At what pressure does GeSn2C (P-4m2) have a density of 6.287 g/cm³, to within 0.020 g/cm³? I find out with calculations in UPET 0.3.1, using PET-OMAD-S. I can only run calculations at the following settings: 0, 1.5, 3 and 6 GPa.

I start at 3 GPa and obtain 6.410 g/cm³. I next try 1.5 GPa, because the current value is too high and pressure raises the density. The run gives 6.298 g/cm³. With this value inside the tolerance, the search is complete after two runs.